# Screening crystals of space group C2 for a chosen value of minimum direct gap

I looked for a crystal among 13 crystals of space group C2 whose minimum direct gap is 5.388 eV, allowing 0.200 eV either way, using r2SCAN in the unnamed plane-wave code on one candidate at a time. The mean atomic mass is already known for every candidate and is listed below.

| candidate | mean atomic mass (u) |
|---|---|
| NaCuH2S2 | 25.45 |
| SiGe3O8 | 31.16 |
| ScPSe2S2 | 49.67 |
| Au4Br3N3 | 106.96 |
| LuInSi2O7 | 41.63 |
| Al3Ga2Sb5 | 82.92 |
| YScTa2O8 | 51.98 |
| Cd2Sn2AsP3 | 78.76 |
| Ge2Se3S | 69.04 |
| ScAlSi2O7 | 21.83 |
| MgSi2SnO7 | 28.29 |
| In2Cu2Te3S | 96.45 |
| Mg2Cd2Te3Se | 91.90 |

In earlier results for crystals of space group C2, the mean atomic mass and the minimum direct gap mostly move in opposite directions, with a higher mean atomic mass usually meaning a smaller minimum direct gap. This guides my choice.

1. Starting with YScTa2O8, I obtain a minimum direct gap of 4.491 eV.
2. That is too low, so I take a crystal with a lower mean atomic mass: LuInSi2O7, with 41.63 u. It gives 4.227 eV.
3. LuInSi2O7 did not behave as the rule of thumb predicts and moved the value away from the target. I conclude that the mean atomic mass is not everything and continue. To bring the value up I go to a lower mean atomic mass: ScAlSi2O7 at 21.83 u gives 5.256 eV.

This is the crystal I was looking for.